Search over share of Cd replaced by Hg for a chosen volume per atom of Cd8Te6SeS (Pmm2)

Question: at which share of Cd replaced by Hg does the volume per atom of Cd8Te6SeS (Pmm2) reach 33.18 Å³, within 0.02 Å³? I answer it with r2SCAN calculations in VASP. Runs are possible at 0, 37.5, 50, 75 and 100 % only, so I have to work with those points.

At 100 % the first run gives 33.53 Å³. With the first run at an end of the range and its value too high, only settings on one side remain. I tried 75 % and got 33.42 Å³. Taking the last two points as a straight line puts the target at roughly 20 %, so I go to 37.5 %, the nearest setting. It gives 33.19 Å³. That is inside the tolerance, and I need no further runs.